## Candidates among crystals of space group R3m for a required effective electron mass

To find which of 8 crystals of space group R3m has an effective electron mass of 0.322 mₑ within 0.010 mₑ, calculations with WC in SIESTA were carried out candidate by candidate. The geometries were taken from an earlier relaxation with PBEsol.

For each candidate, the minimum direct gap is known from previous calculations and is shown in the table below.

| candidate | minimum direct gap (eV) |
|---|---|
| Y2ScInN4 | 1.4 |
| AlGa4AsP4 | 1.4 |
| YAl2InN4 | 1.8 |
| ZrGe2N4 | 0.9 |
| AlGaO3 | 2.6 |
| MgScGaO4 | 3.3 |
| Al4AsP3 | 2.1 |
| Ga5As4P | 0.7 |

The selection was guided by earlier results for crystals of space group R3m, in which a larger minimum direct gap is mostly accompanied by a larger effective electron mass. The search was begun with MgScGaO4, for which 0.413 mₑ was obtained. Too high a result led to the choice of a crystal with a smaller minimum direct gap, namely AlGaO3 (2.6 eV), which yielded 0.324 mₑ. The calculation for AlGaO3 gave 0.324 mₑ, which satisfies the target of 0.322 mₑ, after two runs in total.